## Picking a crystal by its Sommerfeld coefficient from crystals of two elements

Our task is to find, among 11 crystals of two elements, a crystal whose Sommerfeld coefficient is 7.2 mJ/(K²·mol of atoms), within 0.2 mJ/(K²·mol of atoms). We use PBEsol+DMFT in w2dynamics 1.1.5 on the bands of Quantum ESPRESSO 7.5 and calculate one candidate after another. A different method, r2SCAN, was used earlier to relax the crystal structures. DMFT describes the paramagnet at 600 K. Before we start, it helps to look at the quasiparticle mass enhancement of each candidate. These values come from earlier calculations:

```
candidate     structure  mass enhancement
Ni3Si        Cu3Au type              1.48
FeSe4              C2/m              1.30
NiPt4              I4/m              1.34
MnAl2            P4/mmm              2.83
TiN             WC type              1.30
Nb3Sb             Pm-3n              1.11
TaMo               Cmmm              1.05
WMo               Fd-3m              1.05
AuRh3        Cu3Au type              1.33
PdGe        zinc blende              1.01
Co2B       antifluorite              1.63
```

To choose well, we use what earlier results show for crystals of two elements, namely that a larger quasiparticle mass enhancement mostly comes with a larger Sommerfeld coefficient.

For Ni3Si, the first one we try, the Sommerfeld coefficient is 1.8 mJ/(K²·mol of atoms). Too low. So we look for a larger quasiparticle mass enhancement and choose MnAl2, at 2.83. Its result is 7.2 mJ/(K²·mol of atoms). That is the crystal we wanted. The search ends here.